Using PBEsol in VASP 6.6.1, I search for the pressure that gives Si (P6_3/mmc) a lattice parameter a of 3.78 Å, with a tolerance of 0.01 Å. The available settings are 0, 2, 4 and 8 GPa. I cannot run the calculation at any other value.

I start at 0 GPa, which gives 3.83 Å. The value so far is too high. Since pressure usually shortens the lattice parameters, I moved to 4 GPa, which gave 3.78 Å. This result is close enough to the target of 3.78 Å, and I end the search after two runs.